### Finding a target minimum direct gap among crystals that contain caesium

Among 11 crystals that contain caesium, I searched for one with a minimum direct gap within 0.2 eV of 5.8 eV, calculating the candidates one at a time with r2SCAN+D3(BJ) in VASP. The crystal structures come from an earlier relaxation with r2SCAN. The mean atomic mass of each candidate is already known and is listed below.

```json
[
  {"candidate": "CsSnP (P4/nmm)", "mean atomic mass (u)": 94},
  {"candidate": "CsNaGe2Br6 (Pm)", "mean atomic mass (u)": 78},
  {"candidate": "CsSbF6 (R-3)", "mean atomic mass (u)": 46},
  {"candidate": "Cs2SnBr6 (Fm-3m)", "mean atomic mass (u)": 96},
  {"candidate": "CsPH2O4 (P2_1/m)", "mean atomic mass (u)": 29},
  {"candidate": "CsRbGe2Br6 (Pm)", "mean atomic mass (u)": 84},
  {"candidate": "Cs2CdPbBr6 (P4/mmm)", "mean atomic mass (u)": 106},
  {"candidate": "CsCaBr3 (P6_3/mmc)", "mean atomic mass (u)": 83},
  {"candidate": "CsKF2 (P4/mmm)", "mean atomic mass (u)": 53},
  {"candidate": "CsKGe2Br6 (Pm)", "mean atomic mass (u)": 80},
  {"candidate": "CsTlICl (P4mm)", "mean atomic mass (u)": 125}
]
```

I relied on a trend seen in earlier results for crystals that contain caesium: where the mean atomic mass is higher, the minimum direct gap mostly falls.

For the first candidate, CsSbF6, the minimum direct gap is 6.3 eV. Too high, so I looked for a higher mean atomic mass and took CsKF2 (53 u). The result is 5.9 eV. This crystal is the one I was looking for.